## A search among crystals of space group P3m1 for a given density of states near the Fermi level

This section reports on a search among 8 crystals of space group P3m1 for one with a density of states near the Fermi level of 0.27 states/eV per atom, with a tolerance of 0.01 states/eV per atom. Each candidate is calculated in turn with LDA in FLEUR MaX-R8.1. All calculations start from structures that had previously been relaxed with r2SCAN+D3(BJ). Each candidate's mean atomic mass, known beforehand, is given in the following table.

| candidate | mean atomic mass (u) |
|---|---|
| NbMoTeSe3 | 92.23 |
| PtTeS | 118.25 |
| GeTeSe | 93.07 |
| ReWTe2Se2 | 130.53 |
| TaWSe2S2 | 97.81 |
| NbWTe2Se2 | 114.98 |
| Hf2SnTeS5 | 84.84 |
| TaWMoS6 | 72.57 |

Earlier results for crystals of space group P3m1 show that those with a higher mean atomic mass mostly have a higher density of states near the Fermi level, and this guides the choice of candidates.

1. The first candidate is TaWSe2S2, whose density of states near the Fermi level comes out as 0.43 states/eV per atom.
2. The result lies above the target. Accordingly, TaWMoS6 was selected, whose mean atomic mass of 72.57 u is lower. Its calculation yielded 0.27 states/eV per atom.

The result matches the target of 0.27 states/eV per atom, so this is the crystal that was looked for.